We search 17 crystals of space group Imm2 that contain antimony for one with a band gap of 0.21 eV, within 0.04 eV. Each candidate is calculated separately with r2SCAN in VASP 6.6.1. The relaxed structures come from PBEsol. We already have the mean atomic mass for each crystal, listed below.

<table>
<tr><th>candidate</th><th>mean atomic mass (u)</th></tr>
<tr><td>AlIn2SbAs2</td><td>88</td></tr>
<tr><td>TaNbSb2</td><td>129</td></tr>
<tr><td>BiSb3Te4Se2</td><td>124</td></tr>
<tr><td>B3SbP2</td><td>36</td></tr>
<tr><td>GaIn4Sb5</td><td>114</td></tr>
<tr><td>B3Sb2As</td><td>58</td></tr>
<tr><td>Ga3SbP2</td><td>65</td></tr>
<tr><td>Al6InSb5As2</td><td>74</td></tr>
<tr><td>Ga3In2Sb5</td><td>105</td></tr>
<tr><td>Al2Ga3Sb5</td><td>87</td></tr>
<tr><td>Ga3Sb2As</td><td>88</td></tr>
<tr><td>TaNbGe2BiSb</td><td>125</td></tr>
<tr><td>Al5Sb3As2</td><td>65</td></tr>
<tr><td>Al2Ga3Sb4As</td><td>83</td></tr>
<tr><td>Ga3SbAs2</td><td>80</td></tr>
<tr><td>Sc2Ga3Sb5</td><td>91</td></tr>
<tr><td>AlIn2Sb2As</td><td>96</td></tr>
</table>

Earlier results for crystals of space group Imm2 that contain antimony show that a higher mean atomic mass mostly goes with a smaller band gap. This guides the choice.

The search begins with AlIn2Sb2As. The result is 0.49 eV. Too high. Next is GaIn4Sb5, whose mean atomic mass is higher, at 114 u. The result is 0.18 eV. This crystal is the one we were looking for.